We want to find the pressure at which Ca2N (R-3m) has a lattice parameter a of 3.448 Å, give or take 0.003 Å. To get there, we run LDA in VASP 6.6.1. The runs are limited to 0, 1, 2 and 3 GPa, with nothing in between.

The first run, at 0 GPa, gives 3.507 Å.

So far the result is too high. The physics helps here: pressure usually shortens the lattice parameters. Following that, we pick 1 GPa, which comes out at 3.486 Å.

From a straight line through the last two runs, the target should be around 2.8 GPa. We run at 3 GPa, the nearest available setting, and get 3.449 Å.

So we're within the tolerance, and that ends the search.